Here the question is which of 12 crystals of space group P3m1 gives a minimum direct gap of 0.66 eV. A deviation of 0.07 eV is allowed. The minimum direct gap is calculated candidate by candidate, using MS2 in GPAW. The table below shows the known mean atomic mass of each candidate.

```
candidate  mean atomic mass (u)
AlInP2                       51
ScGaN2                       36
Al2GaSbP2                    51
YScN2                        40
GaBN2                        27
MgZnSeS                      50
AlIn3As3P                    78
Pb3TeSeS                    143
Cd2TeS                       96
Al2GaAsP2                    43
Cd2HgSeS2                    95
SiGe5                        65
```

Earlier results for crystals of space group P3m1 show a trend. Those with a higher mean atomic mass mostly have a smaller minimum direct gap. This guides the choice.

The search begins with GaBN2. The minimum direct gap is 3.13 eV. The value is too high. The next crystal, Cd2TeS, has a higher mean atomic mass: 96 u. It gives 0.38 eV. A straight line through the last two results puts the target at a mean atomic mass of about 89 u. Among the crystals left, Cd2HgSeS2 comes nearest, at 95 u. It gives 0.32 eV. The result for Cd2HgSeS2 moved away from the target. This goes against the rule of thumb. So the mean atomic mass is not all that counts. The search goes on. As the value is too low, I went on to SiGe5, whose mean atomic mass of 65 u is lower. The calculation gives 0.81 eV. Draw a straight line through the last two results. It reaches the target near a mean atomic mass of 74 u. The closest remaining candidate is AlIn3As3P, with 78 u. Its result is 0.66 eV. This crystal meets the target of 0.66 eV. The search is complete.